Target: a volume per atom of 13.51 Å³ for MgZn2CdO4 (P3m1), within 0.01 Å³. Setting to vary: strain along [11-20] under uniaxial stress. Each value is calculated with PBE in VASP 6.6.1. The available settings are -2, -1, 0, +1 and +2 %. No other values can be run.

Starting at -1 % gives 13.38 Å³. The current result is too low. We know that stretching a crystal usually gives it more volume. So we move to +1 %. The result there is 13.47 Å³. Draw a straight line through the last two points. It hits the target near +1.9 %. The next run is at +2 % and gives 13.50 Å³. This is within the tolerance. The search ends after three runs.

Below are all the runs from above. They appear in the order in which they were made.

| strain (%) | volume per atom (Å³) |
|---|---|
| -1 | 13.38 |
| 1 | 13.47 |
| 2 | 13.50 |